## The density of crystals that contain carbon and a search for a set value

We search 12 crystals that contain carbon for a density of 2.15 g/cm³, allowing 0.20 g/cm³. One candidate at a time is calculated with SevenNet-l3i5 in SevenNet 0.13.0.

The table below lists the mean atomic mass of every candidate, known beforehand.

<table>
<tr><th>candidate</th><th>structure</th><th>mean atomic mass (u)</th></tr>
<tr><td>Si4PbC5</td><td>I-4</td><td>38.0</td></tr>
<tr><td>VSiC2</td><td>P6_3mc</td><td>25.8</td></tr>
<tr><td>TiZnSeC</td><td>R3m</td><td>51.1</td></tr>
<tr><td>La6ZnPbC2</td><td>P4/mmm</td><td>113.0</td></tr>
<tr><td>Sc3InC</td><td>Pm-3m</td><td>52.3</td></tr>
<tr><td>ZnCr4SnC2</td><td>P-6m2</td><td>52.0</td></tr>
<tr><td>TiTaAlC</td><td>P-3m1</td><td>67.0</td></tr>
<tr><td>VMoC</td><td>P3m1</td><td>53.0</td></tr>
<tr><td>RbB3C5</td><td>Amm2</td><td>19.8</td></tr>
<tr><td>Nb2WCN2</td><td>Ima2</td><td>68.3</td></tr>
<tr><td>SiCO4</td><td>F-43m</td><td>17.3</td></tr>
<tr><td>SiSnPbC</td><td>P3m1</td><td>91.5</td></tr>
</table>

For crystals that contain carbon, earlier results link mean atomic mass and density: where the mean atomic mass is higher, the density is mostly higher. This trend guides the choice.

1. The calculation for Nb2WCN2, the first candidate, gives 10.26 g/cm³.
2. Above the target: the next choice is RbB3C5, with a lower mean atomic mass of 19.8 u, giving 2.21 g/cm³.

This crystal is the one sought, and the search ends.